This section shows how the strain along [111] under uniaxial stress needed for a band gap of 1.136 eV in CaRh2O4 (spinel) can be found by calculation. We accept a deviation of 0.005 eV and use PBE in GPAW. The calculations can be carried out only at the following settings: 0, +1.5, +3 and +4.5 %.

We begin at +4.5 % and obtain 1.065 eV. With the first run at an end of the range and its result too low, the remaining candidates lie on one side. +3 % is run next and gives 1.096 eV.

Assuming a straight line through the two most recent points, we expect the target at about +1.1 %. The run at +1.5 %, the nearest available setting, gives 1.127 eV. The change went the right way but fell short. A further step, to 0 %, yields 1.153 eV. At this stage we have tried the neighbouring settings 0 % and +1.5 %. The target of 1.136 eV lies between their results, but neither falls within the tolerance, so the search stops here. The nearest result belongs to +1.5 % and equals 1.127 eV. A linear estimate places the target at roughly +1.0 %.